IrO2 (rutile): finding the right biaxial strain in the (001) plane for a target mean nearest-neighbour distance

What biaxial strain in the (001) plane puts the mean nearest-neighbour distance of IrO2 (rutile) at 1.9628 Å? Within 0.0030 Å is good enough. We try settings one by one with PBE in VASP. The choices are -4.5, -3, -1.5 and 0 %. Those are the only settings we can run.

Let's begin at 0 %. We get 1.9808 Å. Our value is too high. Because stretching a crystal usually moves its atoms apart, the next step is -1.5 %. It gives 1.9615 Å.

That is close enough to 1.9628 Å. The search is done after two runs. For exactly 1.9628 Å, interpolation between the runs gives about -1.40 %.